Here we look for a crystal with a band gap of 0.39 eV, within 0.06 eV, among 10 crystals that contain gallium. One candidate at a time is calculated with r2SCAN using VASP.

Earlier calculations give the mean nearest-neighbour distance of each candidate, listed in the table below.

```
candidate           mean nearest-neighbour distance (Å)
Ga4SbAs3 (Cm)                                     2.478
GaAuTe2 (C2/m)                                    2.894
Y3GaN4 (R-3m)                                     2.353
Al4GaAsP4 (R3m)                                   2.374
Ga4SbP3 (P-43m)                                   2.416
Ga2SbAs (P3m1)                                    2.513
Ga3As2P (Cc)                                      2.393
SrGa2P2 (P6_3/mmc)                                2.570
Ga5Sb3P2 (Imm2)                                   2.457
Ga2In2SbP3 (Amm2)                                 2.469
```

For crystals that contain gallium, earlier results show a common pattern: when the mean nearest-neighbour distance is larger, the band gap is mostly smaller. Let's use that to pick candidates.

1. To start, we calculate Ga5Sb3P2 and obtain 0.46 eV.
2. Because the result is too high, we choose Ga4SbAs3, whose mean nearest-neighbour distance of 2.478 Å is larger. Its result is 0.43 eV.

Here we have found the crystal we wanted, after two runs.